Pressure as a handle on the minimum optical phonon frequency of AlS (P6_3/mmc)

What we want is the pressure at which AlS (P6_3/mmc) has a minimum optical phonon frequency of 43.46 cm⁻¹, give or take 1.00 cm⁻¹. To find it, we run r2SCAN+D3(BJ) calculations in the unnamed plane-wave code. Here the choice is fixed in advance: a run is possible at 0, 1.5, 3 and 6 GPa and at no other setting.

Starting with 0 GPa, the result is 27.24 cm⁻¹.

Look at where we started: an end of the range, and the value was already too low. Only one direction is left, so we go to 3 GPa, which gives 43.85 cm⁻¹.

Here the result is inside the tolerance, and the search is done after two runs.